This memo describes a search among 8 crystals of space group Fdd2 for one with a minimum direct gap of 6.5 eV, within 0.1 eV. Candidates are calculated one by one with LAK in VASP. The calculations were performed on structures that had been relaxed beforehand with r2SCAN.

Known values of the mean atomic mass for the candidates are as follows.

```
candidate	mean atomic mass (u)
NaBiTe2	122
HfP2S6	48
P2O5	20
P2Se5	65
P2S5	32
TiP2S6	34
ZrP2S6	38
Sr3P4	55
```

Earlier results for crystals of space group Fdd2 show that those with a higher mean atomic mass mostly have a smaller minimum direct gap. This guides the choice of the next candidate.

The first candidate is NaBiTe2, whose minimum direct gap comes out as 1.3 eV. With the result too low, a candidate with a lower mean atomic mass is selected, namely P2S5 at 32 u. It yields 2.1 eV. To raise the result, the next crystal has a lower mean atomic mass: P2O5, at 20 u. Its calculation gives 6.5 eV. This crystal matches the target of 6.5 eV within the tolerance. The search ends after three runs.